Target: c-axis lattice thermal conductivity at 300 K of 137.5 W/(m K) for SiO2 (rutile), within 1.0 W/(m K). Setting to vary: pressure. Calculations with PBEsol in GPAW 26.7.0. Settings are limited to 0, 2.5, 5 and 7.5 GPa. Other values cannot be run.

Started at 0 GPa. Result: 118.9 W/(m K). The value from the first run was too low. That run was already at an end of the available settings. So the search moves to the one side left. Next is 5 GPa, with 136.8 W/(m K). That is within the tolerance. We stop here.